# Selecting a crystal by band gap from crystals that contain sulfur

A band gap of 1.16 eV, within 0.10 eV, is the target for a search among 13 crystals that contain sulfur. The calculations use WC in FLEUR MaX-R8.1, one candidate after another. All structures come from an earlier relaxation with LDA. The table lists the known mean atomic mass of every candidate.

\begin{tabular}{lr}
\hline
candidate & mean atomic mass (u) \\
\hline
Al2CS (R3m) & 25 \\
InPS4 (I-4) & 46 \\
CuAgS (Cmcm) & 68 \\
GeBiSbS4 (I-4m2) & 76 \\
ScCdS2Cl (P2/m) & 51 \\
In2TeS (P2\_1/m) & 97 \\
Cs2ZnS2 (Ibam) & 79 \\
Cd6Te2SeS3 (P3m1) & 92 \\
K2S (antifluorite) & 37 \\
Pb2SeS (P4/mmm) & 131 \\
CdSn3Se2S2 (R-3m) & 86 \\
InCdS2Cl (P2/m) & 65 \\
AgAuS (Cmcm) & 112 \\
\hline
\end{tabular}

For crystals that contain sulfur, earlier results link a higher mean atomic mass to a smaller band gap in most cases. The choice of the next candidate follows this trend.

1. The calculation for K2S comes first and yields 2.53 eV.
2. The value is too high. With a higher mean atomic mass of 76 u, GeBiSbS4 is next and gives 0.00 eV.
3. This is too low, so the next candidate has a lower mean atomic mass: ScCdS2Cl, at 51 u. It gives 0.84 eV.
4. Drawing a straight line through the last two results gives a mean atomic mass of about 41 u. InPS4, with 46 u, lies nearest and yields 2.24 eV.

After four runs, no crystal has been found. The results and the guiding rule place the mean atomic mass of the wanted crystal between 46 u and 51 u. None of the remaining candidates has a mean atomic mass in this interval. The nearest value, 0.84 eV, belongs to ScCdS2Cl.